At which biaxial strain in the (001) plane does the volume per atom of Si5GeN8 (Cc) come to 10.816 Å³, within 0.020 Å³? I settle this with CHGNet 0.3.0 calculations in the chgnet package. The set of settings I can compute is fixed to -1, 0, +1 and +2 %, and no other setting can be checked.

Run 1 is at 0 %. It gives 10.968 Å³.

The last run left the value too high. Given that stretching a crystal usually gives it more volume, the next setting should be -1 %. With it I get 10.827 Å³. This is close enough to 10.816 Å³, so no further run is needed.